Find the pressure for which the lattice parameter c of BaSrCd4As4 (P-3m1) equals 15.177 Å, within 0.010 Å. The calculations use PBE and run in VASP. The allowed settings are 0, 0.5, 1 and 2 GPa. We cannot run a calculation at any other setting.

The first setting is 0 GPa. The value there is 15.241 Å. We have a value that is too high. It is known that pressure usually shortens the lattice parameters. This points to 0.5 GPa as the next setting. That run gives 15.177 Å. The result lies within the tolerance. We are done after two runs.